Among 14 sheets that contain germanium, one is sought with an electron affinity of 5.1 eV, within 0.1 eV. Since each electron affinity must be calculated with rVV10 in the unnamed code, the candidates are taken one by one. Values of the band gap from earlier calculations are available for all candidates and are listed below.

\begin{tabular}{lrr}
\hline
candidate & form & band gap (eV) \\
\hline
TiGeO3 & single layer & 2.03 \\
Sc2Ge2Se5 & single layer & 1.03 \\
PtGeSe2S2 & single layer & 1.11 \\
GeSnSb4Se8 & 2 layers & 0.25 \\
GeSnF4 & 2 layers & 3.81 \\
Cr2SiGeTe6 & 2 layers & 0.43 \\
GeSe & 3 layers & 1.00 \\
Cr2SiGeSe6 & 2 layers & 0.76 \\
Al2Ge2Se5 & single layer & 0.23 \\
TiGeTe6 & single layer & 0.36 \\
Ge3As2P & single layer & 1.40 \\
GePbI2Br2 & single layer & 2.00 \\
GeSbTe3 & single layer & 0.64 \\
InGeTe3 & single layer & 0.71 \\
\hline
\end{tabular}

The choice is guided by earlier results for sheets that contain germanium, which show that those with a larger band gap mostly have a smaller electron affinity.

Starting with TiGeTe6, the electron affinity is found to be 4.6 eV. Since the value lies below the target, Al2Ge2Se5 follows, with its smaller band gap of 0.23 eV. It yields 5.3 eV. The value is above the target, which points to a larger band gap. Accordingly, GeSnSb4Se8 (band gap 0.25 eV) is calculated and gives 5.1 eV. Since this is within the tolerance, this crystal is the one that was looked for.